This section asks what strain along [1-100] under uniaxial stress brings the mean nearest-neighbour distance of ZrHfN2 (P-6m2) to 2.2311 Å. A tolerance of 0.0020 Å applies, and the calculations use PET-OMAD-S in UPET 0.3.1. Runs can be carried out at -2.25, -1.5, -0.75 and 0 %, and at no other setting.

Starting at -0.75 %, the calculation returns 2.2441 Å. So far the value is too high. The relevant fact is that stretching a crystal usually moves its atoms apart. Accordingly, -1.5 % is tried next. Its result is 2.2347 Å. The last change brought the value closer without reaching the target. A further step to -2.25 % gives 2.2259 Å. A linear interpolation between the results for -2.25 % and -1.5 % reaches the target of 2.2311 Å at about -1.81 %. That point lies between two available settings. Neither of them meets the tolerance. The closest result is 2.2347 Å, for -1.5 %.

For reference, the runs are listed below. The order follows the sequence of the calculations.

| strain (%) | mean nearest-neighbour distance (Å) |
|---|---|
| -0.75 | 2.2441 |
| -1.5 | 2.2347 |
| -2.25 | 2.2259 |